It is to be determined at which pressure the mean nearest-neighbour distance of Mg4Zn3O7 (R3m) reaches 2.0735 Å, within 0.0010 Å. This is answered by calculations with rigid-ion Morse in LAMMPS. Runs are possible at the following settings only: 0, 2, 4 and 8 GPa.

The first run is made at 0 GPa and gives 2.1015 Å.

The value obtained so far is too high. Since pressure usually brings the atoms closer together, the next run is made with 2 GPa, which gives 2.0938 Å.

The last two runs are joined by a straight line, which meets the target at roughly 7.3 GPa. A run at 8 GPa, the nearest available setting, yields 2.0733 Å.

The target is thereby met within the tolerance, so no further runs are made.

A complete record of the runs is given in the following table, ordered as they were performed.

```json
[
  {"pressure (GPa)": 0, "mean nearest-neighbour distance (Å)": 2.1015},
  {"pressure (GPa)": 2, "mean nearest-neighbour distance (Å)": 2.0938},
  {"pressure (GPa)": 8, "mean nearest-neighbour distance (Å)": 2.0733}
]
```